We searched for the share of Mn replaced by Ti at which the lattice parameter a of MnB2 (P6/mmm) equals 2.9829 Å to within 0.0020 Å. All runs used PBE as implemented in the unnamed plane-wave code. Only the settings 0, 33.3, 66.7 and 100 % can be computed.

The first run, at 66.7 %, gave 3.0107 Å. The result exceeded the target. A second run at 33.3 % was needed to see which way to move, and it gave 2.9943 Å. Drawing a straight line through the last two results gives about 10 % for the target. The closest setting available, 0 %, gave 2.9835 Å. This meets the tolerance. In total, the search required three runs.